This report covers a search among 12 crystals that contain tellurium for a minimum direct gap of 1.5 eV within 0.1 eV. Each candidate is calculated separately with r2SCAN in VASP. Relaxation of the structures had been done separately with PBE.

The table below gives the mean atomic mass of every candidate, known in advance.

| candidate | structure | mean atomic mass (u) |
|---|---|---|
| Cd5Te2Se2S | R3m | 101 |
| GeSnTeSe | P1 | 99 |
| W3TeO12 | Pmmm | 54 |
| FeTe2 | Pnnm | 104 |
| MoTe2O9 | Cmmm | 41 |
| Cd5Te3Se2 | R3m | 110 |
| CaHfTeO2 | I4mm | 76 |
| CdTe | P6_422 | 120 |
| MoTeO6 | P4/mmm | 40 |
| Pb5TeS4 | R-3m | 129 |
| Ge2SnTe3 | Cm | 108 |
| Mg3Cd2TeS4 | R3m | 55 |

The choice of candidates follows a trend seen earlier for crystals that contain tellurium. Where the mean atomic mass is higher, the minimum direct gap is mostly smaller. First candidate: Cd5Te2Se2S. Calculated minimum direct gap: 0.5 eV. This is too low, so a crystal with a lower mean atomic mass is next: MoTe2O9, with 41 u. It gives 1.7 eV. Fitting a straight line to the last two results gives a mean atomic mass near 51 u. W3TeO12, with 54 u, is closest among those left and returns 1.5 eV. That matches the target of 1.5 eV, so this crystal is the one sought. The search is complete after three runs.